Which of these 8 films with (100) faces that contain oxygen has an electron affinity of 5.12 eV, within 0.08 eV? To answer that, the candidates were calculated one at a time with PBE+U in SIESTA. The structures were not relaxed with the same method. That step had been done with PBE beforehand. We already have the band gap of each candidate from previous calculations. They are:

```
candidate       crystal structure    film  band gap (eV)
NaCuO2(100)                  C2/m  11.5 Å          0.682
HfTiO4(100)                 I-4m2   5.9 Å          2.971
Sr2HfTiO6(100)               I4/m   5.7 Å          3.788
MgTiO3(100)                  C2/m  12.7 Å          3.630
Mg2Ti3O8(100)                C2/m   4.9 Å          3.241
ZrTiO4(100)                Pmn2_1   7.9 Å          3.936
MgCoO2(100)                Pmn2_1   4.9 Å          0.767
SrTiO3(100)                I4/mcm   5.6 Å          3.405
```

Earlier results for films with (100) faces that contain oxygen show that those with a larger band gap mostly have a smaller electron affinity. That gives a sensible way to choose which candidate to try.

The first candidate is SrTiO3(100), and its electron affinity comes out at 1.70 eV. The result is below the target. I therefore moved to a crystal with a smaller band gap, namely NaCuO2(100) (0.682 eV), which gives 5.11 eV. That is close enough to 5.12 eV, so the search stops with this crystal.